Using VASP 6.6.1 with PBEsol, I searched for the biaxial strain in the (001) plane at which the minimum optical phonon frequency of Si2Ge3Sn (Imm2) comes to 66.4 cm⁻¹, within 0.5 cm⁻¹. For this check, the available settings are -2.4, -1.2, 0, +1.2 and +2.4 %, so the answer has to come from one of those.

The first calculation, at 0 %, gives 61.0 cm⁻¹.

The value is below the target, but one run says nothing about the slope. A second run at +2.4 % gives 66.3 cm⁻¹.

That meets the target of 66.4 cm⁻¹ within the tolerance. The search is finished.